We look for a crystal with a Debye temperature of 300 K, within 20 K, among 8 crystals of space group C2/m that contain aluminium. Each candidate is calculated separately with MACE-MPA-0, using MACE 0.3.16. The table below gives the known mean atomic mass of every candidate.

```
candidate   mean atomic mass (u)
AlGa2Ag3O6                 48.84
VMnAlB2                    30.90
AlGa2Cu3O6                 37.76
Al6GaInN8                  28.66
AlGa2Au3O6                 71.11
La2AlFeO6                  45.66
Zn2Al5                     37.95
Al6Pt5Ru                  103.20
```

Earlier results for crystals of space group C2/m that contain aluminium show that those with a higher mean atomic mass mostly have a lower Debye temperature. This trend guides the choice of the next candidate.

For AlGa2Au3O6, the first candidate, the result is 342 K.

The result lies above the target, so the next choice is Al6Pt5Ru, with a higher mean atomic mass of 103.20 u. This gives 310 K.

The result falls within the tolerance, so this crystal is the one sought, found after two runs.